Our target is a volume per atom of 13.5 Å³, with a tolerance of 0.2 Å³, somewhere among 13 crystals of space group Pmmm that contain oxygen. We calculate the candidates one by one with rigid-ion Morse in LAMMPS 22 Jul 2025. Each candidate's mean atomic mass is known in advance. The values are:

| candidate | mean atomic mass (u) |
|---|---|
| Si3SnO8 | 27.6 |
| Sr4ZrTi3O12 | 38.9 |
| TiSiO4 | 23.3 |
| BaSrZrTiO6 | 46.0 |
| TiSnO4 | 38.4 |
| TiSi3O8 | 21.7 |
| Zr3SiO8 | 35.8 |
| SiGeSn6O16 | 44.5 |
| Si2GeSnO8 | 31.3 |
| Si3GeO8 | 23.7 |
| TiGeO4 | 30.7 |
| ZrGe3O8 | 36.4 |
| SiSn3O8 | 42.7 |

Earlier results for crystals of space group Pmmm that contain oxygen show that those with a higher mean atomic mass mostly have a larger volume per atom. This guides which candidate to try next. The search begins with Sr4ZrTi3O12, whose volume per atom is 12.7 Å³. Since the value is too low, we pick SiSn3O8, whose mean atomic mass is higher at 42.7 u. The calculation gives 11.1 Å³. Against the rule of thumb, SiSn3O8 takes us further from the target. Clearly other factors matter besides the mean atomic mass, so the search continues. Since the value is too low, we pick BaSrZrTiO6, whose mean atomic mass is higher at 46.0 u. The calculation gives 13.5 Å³. This is the crystal the search was looking for.